Question: at which biaxial strain in the (0001) plane does the mean nearest-neighbour distance of Cd2PbSe2S (P-3m1) reach 2.843 Å, within 0.002 Å? Calculations with WC in SIESTA are used to answer it. Only the following settings can be checked: 0, +1.2, +2.4 and +3.6 %.

A first calculation at 0 % returns 2.831 Å.

The value so far is too low. Since stretching a crystal usually moves its atoms apart, the next run moves to +1.2 %, which gives 2.843 Å.

The result meets the target (2.843 Å) within tolerance. Search complete.